Which of 9 crystals of space group P-3m1 reaches a maximum zone-centre phonon frequency without LO shift of 315.2 cm⁻¹, within 20.0 cm⁻¹? Each candidate is calculated in turn with PET-OMat-S in UPET.

Earlier calculations give the bulk modulus of each candidate, as listed in the table below.

| candidate | bulk modulus (GPa) |
|---|---|
| Co6Pd | 171.2 |
| TiAl2Pt3 | 175.8 |
| NbMnBi2 | 55.3 |
| NiPtTe2 | 103.0 |
| Hf2TiCN2 | 245.5 |
| Cr4Sn2CN | 114.3 |
| CrAgTe2 | 57.2 |
| Ti3Cu2Mo | 138.2 |
| BaCd2P2 | 49.7 |

Among crystals of space group P-3m1, a higher bulk modulus has mostly come with a higher maximum zone-centre phonon frequency without LO shift in earlier results, which guides the selection.

For Ti3Cu2Mo, the first candidate, the maximum zone-centre phonon frequency without LO shift comes out as 236.9 cm⁻¹. The result is too low, which points to a higher bulk modulus. The next candidate is therefore Co6Pd, with a bulk modulus of 171.2 GPa, and it gives 289.8 cm⁻¹. The last two results, joined by a straight line, point to a bulk modulus of about 187.0 GPa. Of the remaining crystals, TiAl2Pt3, with 175.8 GPa, is closest and gives 314.4 cm⁻¹. This is the crystal in question, and no further candidates need be examined.